The question here is which of 13 crystals that contain indium has a band gap of 0.928 eV, within 0.100 eV. We calculate the band gap for one candidate at a time with r2SCAN in GPAW. For each candidate, the mean nearest-neighbour distance is already known from earlier calculations:

| candidate | structure | mean nearest-neighbour distance (Å) |
|---|---|---|
| In6AsP5 | C222 | 2.562 |
| YAlIn2O6 | R3 | 2.011 |
| AlIn2N3 | Imm2 | 1.982 |
| AlInO3 | P6_3/mmc | 1.940 |
| BaInP | P6_3/mmc | 2.992 |
| AlInO3 | R-3 | 1.937 |
| InI | zinc blende | 3.385 |
| AlInHgTe2S2 | C2 | 2.458 |
| InPb | CsCl type | 3.344 |
| Ti3In | P6_3/mmc | 2.925 |
| In2TeS | Ima2 | 2.807 |
| In2AsP | P4/mmm | 2.788 |
| GaInSb2 | R-3m | 2.913 |

The choice is guided by a trend seen in earlier results for crystals that contain indium: the ones with a larger mean nearest-neighbour distance mostly have a smaller band gap. Our first calculation is for AlInO3 (P6_3/mmc). The result is 3.046 eV. To bring the value down, we choose a crystal with a larger mean nearest-neighbour distance, namely In2AsP (2.788 Å). The result is 0.000 eV. A linear estimate based on the last two results lands at a mean nearest-neighbour distance of about 2.530 Å. The nearest remaining candidate, In6AsP5 (2.562 Å), gives 0.864 eV. So this crystal matches within the tolerance, and the search stops here.